Candidates among crystals of space group P2_1/m for a specified minimum direct gap

The aim is to find, among 9 crystals of space group P2_1/m, a crystal with a minimum direct gap of 2.413 eV, to within 0.200 eV. Each candidate is calculated in turn with r2SCAN in VASP. Earlier calculations supply the following mean nearest-neighbour distances for the candidates.

\begin{tabular}{lr}
\hline
candidate & mean nearest-neighbour distance (Å) \\
\hline
YGa2N3 & 1.983 \\
ZrHfSe4 & 2.696 \\
Sc3InN4 & 2.245 \\
Ge2SnN4 & 1.864 \\
ZrSi2N4 & 1.778 \\
Si2SnN4 & 1.767 \\
In6Se7 & 2.727 \\
LuYO3 & 2.203 \\
SrSO3 & 1.751 \\
\hline
\end{tabular}

I rely on a trend from earlier results for crystals of space group P2_1/m: those whose mean nearest-neighbour distance is larger mostly have a minimum direct gap that is smaller.

The search begins with Si2SnN4, with a minimum direct gap of 2.835 eV.

Too high. I pick Ge2SnN4, with a larger mean nearest-neighbour distance of 1.864 Å, and get 1.603 eV.

A straight line through the last two results puts the target at a mean nearest-neighbour distance of about 1.800 Å. Of those left, ZrSi2N4 comes nearest (1.778 Å), and it gives 2.303 eV.

That puts it within the tolerance of the target, so this is the crystal sought, found after three runs.